At which strain along [0001] under uniaxial stress does the density of InP (wurtzite) come to 4.73 g/cm³, within 0.01 g/cm³? We run r2SCAN calculations in the unnamed code to find out. At present the workflow accepts just the settings -1, 0, +1 and +2 %.

We start at 0 % and get 4.70 g/cm³. The current value is too low, and stretching a crystal usually lowers its density. The next run therefore uses -1 % and returns 4.73 g/cm³. This lies within the tolerance, and the search closes after two runs.